Which of the crystals with the cubic perovskite structure has the wanted minimum direct gap?

The task is to find, among 12 crystals with the cubic perovskite structure, one with a minimum direct gap of 5.0 eV, within 0.2 eV. Candidates are calculated one after another with HSE06@PBE in GPAW. The atomic positions and cell shapes had already been relaxed with PBEsol, not with the method used for these calculations. The table gives the known mean atomic mass of every candidate.

```
candidate  mean atomic mass (u)
CsSnCl3                    71.6
CaLiH3                     10.0
MgHfO3                     50.2
CaHfO3                     53.3
RbPbBr3                   106.5
KZnF3                      32.3
NaPbI3                    122.2
LaInO3                     60.3
AgNbO3                     49.8
CsCdF3                     60.5
CsSnF3                     61.7
BaZrO3                     55.3
```

The choice is guided by earlier results for crystals with the cubic perovskite structure, in which a higher mean atomic mass mostly goes with a smaller minimum direct gap.

The search begins with CaHfO3, for which the minimum direct gap is 5.9 eV. The value is too high. CsSnF3, whose mean atomic mass is higher at 61.7 u, comes next and gives 2.2 eV. A linear estimate from the last two results places the target near a mean atomic mass of 55.3 u. The nearest remaining candidate is BaZrO3 (55.3 u), which yields 5.3 eV. Since the result is above the target, the next candidate should have a higher mean atomic mass. We choose LaInO3 (60.3 u), which gives 5.0 eV. That is within the tolerance, so the search ends with this crystal.